**Setting the biaxial strain in the (0001) plane so that PtS2 (CdI2 type) has the required volume per atom**

The volume per atom of PtS2 (CdI2 type) is to be brought to 17.44 Å³, within 0.01 Å³, by choosing the biaxial strain in the (0001) plane. Each run is a PBE+D3(BJ) calculation in VASP. Restrict the search to -1, 0, +1 and +2 %, since these are the only settings at which runs can be carried out.

We start at −1 % and obtain 17.22 Å³. The current result is too low. Given that stretching a crystal usually gives it more volume, 0 % is the sensible next choice, and it yields 17.28 Å³.

A straight line through the last two runs reaches the target at about +2.7 %. The nearest available setting is +2 %, which gives 17.44 Å³. That lies within the tolerance, and the search is complete after three runs.